The aim is to find which of 13 crystals of space group C2 has a shear modulus of 74.3 GPa, within 3.0 GPa. The shear modulus is calculated for one candidate at a time with PET-OMat-S in UPET 0.3.1. Earlier calculations provide the volume per atom of each candidate, as listed below.

```
candidate,volume per atom (Å³)
Mg2Si2As3P,23.34
MgHg3Ge2Se8,27.95
Si11Sn,21.45
Ta2Mo8Si3Ge3,15.19
Cd4P6ICl,24.12
VCrP8,15.37
Ga3InHg2Se8,28.21
CdAg2SiSe2S2,24.52
TiSn3Se2S6,24.31
Li2Pd7Pt7,15.00
Zn2Ge2Sb3P,27.05
Hf2Nb4B4C,13.65
Cu3Pt7,14.67
```

Earlier results for crystals of space group C2 show that those with a larger volume per atom mostly have a lower shear modulus. This was used to guide the choice of the next candidate. The first calculation, for Ta2Mo8Si3Ge3, gives 101.1 GPa. Too high, so a crystal with a larger volume per atom is tried: Si11Sn, at 21.45 Å³, which gives 55.0 GPa. Because this is too low, we move to a smaller volume per atom and calculate VCrP8, whose volume per atom is 15.37 Å³. This gives 74.9 GPa. The search stopped here, since this crystal gives the required value within the tolerance.